## Selection of crystals with the fluorite structure by minimum direct gap

To find which of 12 crystals with the fluorite structure came to a minimum direct gap of 5.380 eV, within 0.200 eV, candidates were calculated singly in VASP with r2SCAN. Below, each candidate is listed with its formation energy, taken from earlier calculations.

```
candidate,formation energy (eV/atom)
BaH2,-0.5974
ZnF2,-2.4739
PbF2,-2.5858
CaBr2,-2.3482
CdF2,-2.4942
RuO2,-1.0762
SiO2,-1.7143
CaCl2,-2.6782
SrF2,-4.2605
CaF2,-4.2612
BaBr2,-2.6705
CdBr2,-0.8691
```

Earlier results for crystals with the fluorite structure showed that those with a higher formation energy mostly had a smaller minimum direct gap, and this guided the choice of candidates.

First, CdBr2 was taken, giving a minimum direct gap of 1.824 eV.

To raise the value, CaCl2 was calculated next, its formation energy being -2.6782 eV/atom and thus lower. The result was 5.394 eV.

This was the crystal sought, and the search ended after two runs.